### Finding a target minimum direct gap within crystals of space group R3m

The search covers 10 crystals of space group R3m. Goal: a minimum direct gap of 0.413 eV, within 0.090 eV. Each candidate is run separately with rSCAN in GPAW. All crystals were relaxed with PBEsol first.

Known in advance, the mean atomic mass of each candidate is listed below:

| candidate | mean atomic mass (u) |
|---|---|
| GeTe | 100 |
| ZrSiC2 | 36 |
| In2AsP | 84 |
| GaAlN2 | 31 |
| CsGeBr3 | 89 |
| Al2AsP | 40 |
| CsGeCl3 | 62 |
| CsGeI3 | 117 |
| Bi3AsS3 | 114 |
| AlGaAsP | 51 |

Earlier results for crystals of space group R3m show that a higher mean atomic mass mostly goes with a smaller minimum direct gap. This guides the choice.

1. First up: AlGaAsP. Result: 1.803 eV.
2. Above target, so CsGeBr3 is chosen for its higher mean atomic mass of 89 u. It yields 0.649 eV.
3. The last two points suggest, on a straight line, a mean atomic mass of about 97 u. With 100 u, GeTe is the closest remaining choice, giving 0.517 eV.
4. Joining the last two results by a straight line points to a mean atomic mass of roughly 109 u. Bi3AsS3 lies nearest with 114 u and yields 1.670 eV.
5. Against the tendency, Bi3AsS3 landed further from the target. Clearly mean atomic mass alone does not decide. To bring the value down, the next candidate has a higher mean atomic mass: CsGeI3 (117 u). It returns 0.465 eV.

The search ends here, after five runs. This crystal is the one sought.